The question to be answered is which of 10 crystals that contain nitrogen has a band gap of 2.099 eV, within 0.100 eV. The band gap is calculated for one candidate at a time with r2SCAN in GPAW 26.7.0. The calculations were performed on structures previously relaxed with PBE.

The mean atomic mass of each candidate is already known and is listed below.

```json
[
  {"candidate": "InN", "structure": "wurtzite", "mean atomic mass (u)": 64.41},
  {"candidate": "AlN", "structure": "zinc blende", "mean atomic mass (u)": 20.49},
  {"candidate": "GaAlN2", "structure": "Ima2", "mean atomic mass (u)": 31.18},
  {"candidate": "AlGa2InAs2N2", "structure": "Pm", "mean atomic mass (u)": 57.39},
  {"candidate": "TaN", "structure": "WC type", "mean atomic mass (u)": 97.48},
  {"candidate": "Ga2InB3N6", "structure": "P3m1", "mean atomic mass (u)": 30.89},
  {"candidate": "GaInB2N4", "structure": "Pm", "mean atomic mass (u)": 32.77},
  {"candidate": "Ba2Zr2N3F3", "structure": "P-4m2", "mean atomic mass (u)": 55.61},
  {"candidate": "Ba2Hf2N3F3", "structure": "P-4m2", "mean atomic mass (u)": 73.07},
  {"candidate": "Na2PbPN", "structure": "P4/mmm", "mean atomic mass (u)": 59.63}
]
```

Earlier results for crystals that contain nitrogen show that those with a higher mean atomic mass mostly have a smaller band gap. This is used to guide the choice of the next candidate. The search is begun with AlGa2InAs2N2, for which 0.000 eV is obtained. Since the result falls short of the target, the next candidate should have a lower mean atomic mass. AlN is chosen (20.49 u), and 3.967 eV is obtained. Drawing a straight line through the two most recent results places the target near a mean atomic mass of 37.87 u. The candidate closest to this is GaInB2N4 (32.77 u), which yields 2.184 eV. This crystal meets the target within the tolerance, and no further candidates are examined after three runs.